We look for a volume per atom of 14.083 Å³, within 0.700 Å³, among 13 crystals of space group P3m1. The volume per atom is calculated with MACE-MPA-0 in MACE 0.3.16, one candidate at a time.

Each candidate comes with a known mean atomic mass, listed here:

\begin{tabular}{lr}
\hline
candidate & mean atomic mass (u) \\
\hline
In2TlP3 & 87.82 \\
AlGa3SbN3 & 49.99 \\
MgMnCdO3 & 39.94 \\
Al3CuPt4 & 115.60 \\
AlGa2BN4 & 29.16 \\
Mg3ZnS4 & 33.32 \\
CdHgSeS & 106.01 \\
GaBP2 & 35.62 \\
Hg2SiGeN4 & 69.74 \\
Cd6TeSe2S3 & 88.02 \\
LaLu2AlO6 & 61.18 \\
ZnHgTeSe & 118.14 \\
TaNbMoC3 & 67.64 \\
\hline
\end{tabular}

Earlier results for crystals of space group P3m1 link the two properties: a higher mean atomic mass mostly comes with a larger volume per atom. This holds for crystals of space group P3m1, and we use it to guide the choice.

First candidate: AlGa2BN4. Its volume per atom is 9.971 Å³.

We are below the target. So we look for a higher mean atomic mass. AlGa3SbN3, at 49.99 u, gives 15.396 Å³.

Using a straight line through the last two results, we aim for a mean atomic mass near 44.95 u. The best match left is MgMnCdO3, at 39.94 u. It gives 14.459 Å³.

It meets the target within the tolerance. We have found our crystal.